The aim is to find which of 10 crystals of space group P-62m has an elastic constant C33 of 406.22 GPa, within 20.00 GPa. The elastic constant C33 is calculated for one candidate at a time with PET-OMAD-S in UPET.

The mean nearest-neighbour distance of each candidate is known from earlier calculations and is listed in the table below.

| candidate | mean nearest-neighbour distance (Å) |
|---|---|
| CaInGe | 2.8967 |
| ZrTa2N3 | 2.1409 |
| Re3S3N2 | 2.2346 |
| CaLiAs | 2.8056 |
| HfAgSn | 2.7939 |
| Pt5Mo | 2.7281 |
| Cs5NaSe3 | 3.2244 |
| SrP | 2.6659 |
| BaNaP | 3.0950 |
| Rh5Mo | 2.6606 |

Earlier results for crystals of space group P-62m show that those with a larger mean nearest-neighbour distance mostly have a lower elastic constant C33. This was used to guide the choice of the next candidate.

The first calculation, for BaNaP, gives 67.68 GPa. Because this is too low, we move to a smaller mean nearest-neighbour distance and calculate Rh5Mo, whose mean nearest-neighbour distance is 2.6606 Å. This gives 504.96 GPa. A straight line through the last two results puts the target at a mean nearest-neighbour distance of about 2.7587 Å. Of the remaining candidates, Pt5Mo comes nearest (2.7281 Å), and it gives 426.05 GPa. The result matches the target of 406.22 GPa within the tolerance, so this crystal is the one sought.